Target: an effective electron mass of 1.56 mₑ for HfO2 (P2_1/c), within 0.02 mₑ, set by biaxial strain in the (010) plane. Runs use PBEsol in Quantum ESPRESSO 7.5. The choice of setting is restricted to -1, -0.5, 0, +0.5 and +1 %.

Starting at 0 % gives 1.28 mₑ. This is too low, and one run does not show which way to go, so a second run follows at −0.5 %. It gives 1.21 mₑ.

The change went the wrong way. At +1 %, on the other side, the result is 1.55 mₑ. The result is within the tolerance, so the search stops here, after three runs.